The question addressed was at which thickness of a hydrogen-capped film with (11-20) faces the ionisation energy of Si3Sn (R3m) attains 4.954 eV, within 0.020 eV. It was answered by r2SCAN calculations performed with the unnamed code. No runs can be carried out except at 6.1, 8.1, 10.2 and 12.2 Å.

Initially, 10.2 Å was used, and 4.720 eV was obtained.

The first value lies below the target. To establish which way to proceed, a second run was carried out at 8.1 Å. The result was 4.801 eV.

Although the change was in the right direction, it was insufficient. A run at 6.1 Å, further on, yielded 4.952 eV.

This lies within the tolerance, and the search is ended.

The following table lists every run in the sequence in which it was carried out.

```
thickness (Å)  ionisation energy (eV)
10.2                            4.720
8.1                             4.801
6.1                             4.952
```